Screening crystals of space group P-43m for a set value of linear thermal expansion coefficient at 300 K

The search concerns 14 crystals of space group P-43m. The aim is to find one with a linear thermal expansion coefficient at 300 K of 9.36 ×10⁻⁶/K ± 0.60 ×10⁻⁶/K, calculating the candidates one at a time with PET-OMAD-S in UPET 0.3.1. Earlier calculations provide the following Debye temperature for the candidates.

<table>
<tr><th>candidate</th><th>elastic Debye temperature (K)</th></tr>
<tr><td>KNa7Se4</td><td>230.3</td></tr>
<tr><td>Al3InAs4</td><td>314.3</td></tr>
<tr><td>Al4AsP3</td><td>463.6</td></tr>
<tr><td>Be4SeS3</td><td>602.1</td></tr>
<tr><td>Al4As3P</td><td>390.6</td></tr>
<tr><td>Mg4Ag3PdSb4</td><td>215.3</td></tr>
<tr><td>Mg4Ag4Bi3Sb</td><td>163.3</td></tr>
<tr><td>Ga3BP4</td><td>460.1</td></tr>
<tr><td>Sc4NiPd3Sb4</td><td>318.9</td></tr>
<tr><td>Ga4SbAs3</td><td>294.7</td></tr>
<tr><td>Zr3TiNi4Sn4</td><td>375.1</td></tr>
<tr><td>Al3GaP4</td><td>477.0</td></tr>
<tr><td>Ga4As3P</td><td>327.3</td></tr>
<tr><td>In4As3P</td><td>245.6</td></tr>
</table>

For crystals of space group P-43m, earlier results indicate that the linear thermal expansion coefficient at 300 K is mostly smaller where the Debye temperature is higher. This serves as a guide.

The search starts with Ga3BP4, which gives 4.20 ×10⁻⁶/K. A value below the target calls for a lower Debye temperature. The choice is Zr3TiNi4Sn4, whose Debye temperature is 375.1 K, and its result is 9.09 ×10⁻⁶/K. The result matches the target of 9.36 ×10⁻⁶/K within the tolerance. This crystal is the one looked for.